**Searching among crystals that contain arsenic for a chosen density**

Here we search among 11 crystals that contain arsenic for a crystal with a density of 5.10 g/cm³, give or take 0.10 g/cm³. Each candidate is calculated separately with PET-OMAD-S in UPET 0.3.1. We already know the mean atomic mass for all candidates, and it is listed below.

| candidate | mean atomic mass (u) |
|---|---|
| Ga2InAs2P (P3m1) | 73 |
| In8Sb3As2P3 (Pm) | 95 |
| Al2GaSb2As (I-4m2) | 74 |
| Si3As4 (P6_3/m) | 55 |
| Ag2AsPN4 (I-4) | 47 |
| GaIn3As3P (R3m) | 84 |
| LaRu2As2 (I4/mmm) | 98 |
| Mg2AsP7 (P1) | 34 |
| GaIn3As3N (Pmm2) | 82 |
| Ga2InBAs4 (Pm) | 71 |
| CdAs2 (I4_122) | 87 |

Earlier results for crystals that contain arsenic show that those with a higher mean atomic mass mostly have a higher density as well, and we can use this to guide our choice.

For GaIn3As3P, the first candidate, the result is 5.31 g/cm³. This is too high, so we next try a crystal with a lower mean atomic mass: GaIn3As3N, whose mean atomic mass is 82 u. It gives 5.85 g/cm³. Contrary to the rule, GaIn3As3N takes us further from the target. Clearly the mean atomic mass alone does not decide the outcome, so we carry on. To bring the value down toward the target, we pick a crystal with a lower mean atomic mass, namely Ga2InAs2P with 73 u. It yields 5.10 g/cm³. This crystal therefore meets the target of 5.10 g/cm³ within the tolerance, and the search stops after three runs.